Among 10 crystals that contain potassium, which one reaches a band gap of 2.35 eV within 0.10 eV? The band gap is calculated for a single candidate at a time, using rSCAN in VASP. Before these calculations, the structures were relaxed with a different method, PBEsol. The mean atomic mass of each candidate is already known and is listed below.

| candidate | structure | mean atomic mass (u) |
|---|---|---|
| KHS | Pmc2_1 | 24.1 |
| KSrFe4As4 | C2/m | 65.0 |
| K2SnCl6 | P4/mnc | 45.5 |
| K4TaAlCl12 | R-3m | 43.9 |
| K6SeC | R-3m | 40.7 |
| KCdF3 | cubic perovskite | 41.7 |
| KLaSnBiO6 | F-43m | 60.2 |
| KNb2BiO6 | I-42m | 53.0 |
| KMnF3 | cubic perovskite | 30.2 |
| K2SnCl6 | P2_1/c | 45.5 |

To choose the next candidate, we rely on a trend seen in earlier results for crystals that contain potassium: a higher mean atomic mass mostly comes with a smaller band gap.

Starting with KNb2BiO6, we get 0.00 eV. The value is too low. KMnF3 has a lower mean atomic mass, namely 30.2 u, so it comes next, giving 2.29 eV. The value agrees with the target within the tolerance, and the search is complete after two runs.